The task is to find which of 15 tantalum-doped crystals that contain nitrogen has a change in volume per atom of -0.55 %, within 0.03 %. The change in volume per atom is calculated for one candidate at a time, with PET-OMAD-S in UPET.

The following table gives the distance to the site's neighbours of every candidate, as found in earlier calculations.

```json
[
  {"candidate": "ZrHfN2", "crystal structure": "P4/mmm", "defect": "Ta-doped, cell of 32 atoms", "mean distance to neighbours (Å)": 2.258},
  {"candidate": "Zr3NbC2N2", "crystal structure": "R-3m", "defect": "Ta-doped, cell of 32 atoms", "mean distance to neighbours (Å)": 2.237},
  {"candidate": "HfTi4N5", "crystal structure": "R-3m", "defect": "Ta-doped, cell of 40 atoms", "mean distance to neighbours (Å)": 2.185},
  {"candidate": "TiNbN2", "crystal structure": "Pmm2", "defect": "Ta-doped, cell of 32 atoms", "mean distance to neighbours (Å)": 2.175},
  {"candidate": "CaN2", "crystal structure": "I4/mmm", "defect": "Ta-doped, cell of 24 atoms", "mean distance to neighbours (Å)": 2.367},
  {"candidate": "Zr2NbC2N", "crystal structure": "P-3m1", "defect": "Ta-doped, cell of 24 atoms", "mean distance to neighbours (Å)": 2.241},
  {"candidate": "Nb4Al2CN", "crystal structure": "P-3m1", "defect": "Ta-doped, cell of 32 atoms", "mean distance to neighbours (Å)": 2.150},
  {"candidate": "Zr4HfN4", "crystal structure": "I4/m", "defect": "Ta-doped, cell of 36 atoms", "mean distance to neighbours (Å)": 2.215},
  {"candidate": "NbN", "crystal structure": "NiAs type", "defect": "Ta-doped, cell of 36 atoms", "mean distance to neighbours (Å)": 2.181},
  {"candidate": "Zr2CN", "crystal structure": "R-3m", "defect": "Ta-doped, cell of 28 atoms", "mean distance to neighbours (Å)": 2.246},
  {"candidate": "TiNbCN", "crystal structure": "P4/mmm", "defect": "Ta-doped, cell of 32 atoms", "mean distance to neighbours (Å)": 2.159},
  {"candidate": "NbMoN2", "crystal structure": "P-6m2", "defect": "Ta-doped, cell of 32 atoms", "mean distance to neighbours (Å)": 2.193},
  {"candidate": "Hf2NbN3", "crystal structure": "P-3m1", "defect": "Ta-doped, cell of 24 atoms", "mean distance to neighbours (Å)": 2.196},
  {"candidate": "YNbN2", "crystal structure": "P6_3/mmc", "defect": "Ta-doped, cell of 32 atoms", "mean distance to neighbours (Å)": 2.217},
  {"candidate": "Hf5N4", "crystal structure": "R-3m", "defect": "Ta-doped, cell of 36 atoms", "mean distance to neighbours (Å)": 2.242}
]
```

Within tantalum-doped crystals that contain nitrogen, those with a larger distance to the site's neighbours have in earlier results mostly shown a smaller change in volume per atom, so the distance to the site's neighbours serves as a guide when choosing among the candidates.

We start with Ta-doped Hf2NbN3 and obtain a change in volume per atom of -0.13 %. The result is too high, so we pick Ta-doped ZrHfN2, which has a larger distance to the site's neighbours of 2.258 Å. Its calculation gives -0.54 %. This is the crystal we were looking for, so the search ends here after two runs.